Our aim was to find a candidate among 15 crystals that contain silicon with a mean nearest-neighbour distance within 0.03 Å of 2.68 Å. The calculations were done one crystal at a time in VASP with PBE.

To guide the search, the table shows the known mean atomic mass of each candidate.

| candidate | structure | mean atomic mass (u) |
|---|---|---|
| LaPtSi | I4_1md | 120.69 |
| MgSi2GeP4 | I-4 | 34.63 |
| HfSi2GeO8 | Pmmm | 36.27 |
| Ti2NbVSi8 | C222 | 38.69 |
| NiPdSi | P3m1 | 64.40 |
| Ti3Ir3Si2Ge | P-6 | 94.34 |
| TiTaSi2 | P2_1/m | 71.25 |
| Si2As2O | I4/mmm | 44.40 |
| Ni2RuSi6 | Immm | 43.00 |
| YAlSi2O7 | C2 | 25.82 |
| Au2SiS3 | Cc | 86.37 |
| CoPd3Si3Ge | Pm | 66.88 |
| Si4PbC5 | P3m1 | 37.96 |
| Ni3RuSi3Ge | Pm | 54.25 |
| ZrSi4Sn3S2O14 | Pm | 35.33 |

Previous results for crystals that contain silicon suggest that the mean atomic mass and the mean nearest-neighbour distance tend to rise together: a higher mean atomic mass mostly means a larger mean nearest-neighbour distance. We let this guide our choice. We started with Au2SiS3, which gives 2.22 Å. That falls short of the target. Moving to a higher mean atomic mass, we tried LaPtSi at 120.69 u, which gives 2.70 Å. So this is the crystal we were looking for.